Among 12 crystals that contain tungsten, which one comes to a bulk modulus of 51 GPa, within 1 GPa? To find out, rVV10 calculations are run in VASP 6.6.1, one crystal at a time.

Earlier calculations give the following values of volume per atom for the candidates.

| candidate | structure | volume per atom (Å³) |
|---|---|---|
| WSe2 | P6_3/mmc | 21.5 |
| NbWTe4 | P-6m2 | 27.5 |
| WTe2 | P6_3/mmc | 26.8 |
| WTeSe | P6_3mc | 24.0 |
| WS2 | P6_3/mmc | 18.6 |
| NbWS4 | P-6m2 | 19.3 |
| W3MoTe8 | P-6m2 | 26.8 |
| WMoSe4 | P-6m2 | 21.5 |
| WMoSe6 | Amm2 | 25.8 |
| WMoS4 | P-6m2 | 18.6 |
| WMo3S8 | P-6m2 | 18.5 |
| WTe2 | R3m | 27.0 |

For crystals that contain tungsten, earlier results suggest that volume per atom and bulk modulus move in opposite directions: a larger volume per atom usually means a lower bulk modulus. This is how the candidates are chosen. The first candidate is WTe2 (R3m), with a bulk modulus of 40 GPa. That is below the target, so the next candidate has a smaller volume per atom: WMoSe4, at 21.5 Å³. It gives 51 GPa. So this crystal meets the target 51 GPa, and no further candidates need to be checked.